This entry records the search for a crystal, among 14 crystals of three elements, with a volume per atom of 13.970 Å³, within 0.700 Å³. The volume per atom is calculated with LDA in CP2K 2026.2, one candidate at a time. The table below gives the known mean atomic mass for every candidate.

| candidate | structure | mean atomic mass (u) |
|---|---|---|
| MgZnO2 | P-6m2 | 30.42 |
| GaSbAs2 | Cm | 85.33 |
| Mg2In3As3 | P4mm | 77.23 |
| ScB3N4 | Imm2 | 16.68 |
| AlSiTe | R-3m | 60.89 |
| B2PN | P-4m2 | 16.65 |
| AlCuAg | P3m1 | 66.13 |
| Cd4SeS3 | Pm-3m | 78.10 |
| Cs2ClF | P4/mmm | 80.07 |
| MgSnN2 | Pna2_1 | 42.76 |
| Si5Ge6Sn | Pmm2 | 57.91 |
| Ti2AlB6 | R-3m | 20.84 |
| ZrTiN2 | P-6m2 | 41.78 |
| FeCoSb4 | Fdd2 | 100.30 |

Earlier results for crystals of three elements show that those with a higher mean atomic mass mostly have a larger volume per atom. This trend guides the choice of the next candidate.

1. Calculated first, GaSbAs2 gives a volume per atom of 24.872 Å³.
2. That is too high, so the next candidate has a lower mean atomic mass: MgSnN2, at 42.76 u. It gives 13.558 Å³.

This crystal therefore meets the target of 13.970 Å³ within the tolerance and is the one sought.